The lattice parameter a of Al3SbAs2 (I-4m2) should come to 4.0572 Å, within 0.0050 Å. The share of As replaced by P that achieves this is sought with PBEsol in VASP 6.6.1. At 0, 25, 50, 75 and 100 % a run is possible, and at no other setting.

A first calculation at 100 % returns 4.0301 Å. Run one took an extreme setting and fell short. Settings on one side are all that is left. Trying 75 % gives 4.0555 Å. Close enough to 4.0572 Å. The search stops after two runs.